Which of the crystals that contain chlorine has the volume per atom we want?

Using SCAN in VASP, I calculate the volume per atom of 11 crystals that contain chlorine one by one until one comes to 28.9 Å³, within 0.4 Å³. Below is the mean atomic mass of all candidates, known before the search.

\begin{tabular}{lrr}
\hline
candidate & structure & mean atomic mass (u) \\
\hline
SrClF & P4/nmm & 47 \\
BaClF & P4/nmm & 64 \\
CsInCl3 & Fm-3m & 71 \\
CaClF & P4/nmm & 32 \\
Rb2AgBiCl6 & Fm-3m & 70 \\
InAgPCl & P-6m2 & 72 \\
Cs2PtCl6 & Fm-3m & 75 \\
TlCl & CsCl type & 120 \\
LaTeCl & P4/nmm & 101 \\
MgCdAsCl & P-6m2 & 62 \\
AlAuAsCl & R3m & 84 \\
\hline
\end{tabular}

For crystals that contain chlorine, a higher mean atomic mass has mostly gone with a larger volume per atom in earlier results, and this guides my choice.

1. My first calculation is for MgCdAsCl, which gives 25.1 Å³.
2. Since the value is too low, I move to AlAuAsCl, whose mean atomic mass is higher at 84 u. The result is 24.7 Å³.
3. With AlAuAsCl I am further from the target than before, against the rule of thumb. Mean atomic mass is not all that matters here, and I keep searching. Since the value is too low, I move to LaTeCl, whose mean atomic mass is higher at 101 u. The result is 28.7 Å³.

So this crystal is the one I wanted, and I stop here.